Sought: the share of Si replaced by Ge at which the volume per atom of SiO2 (P4_2/mnm) reaches 7.870 Å³, within 0.070 Å³. This is answered by calculations with LDA in VASP. Calculations are possible at 0, 25, 50, 75 and 100 % and at no other setting.

The search begins at 0 %, which gives 7.720 Å³. An extreme setting was used first and produced a result below the target. Only one side of the range is left to search. 25 % gave 8.082 Å³. The results of 0 % and 25 %, two neighbouring settings, lie on either side of 7.870 Å³. Neither is within the tolerance, so no setting is found. The nearer result is that of 0 %, 7.720 Å³. Interpolating linearly gives an estimate of about 10 %.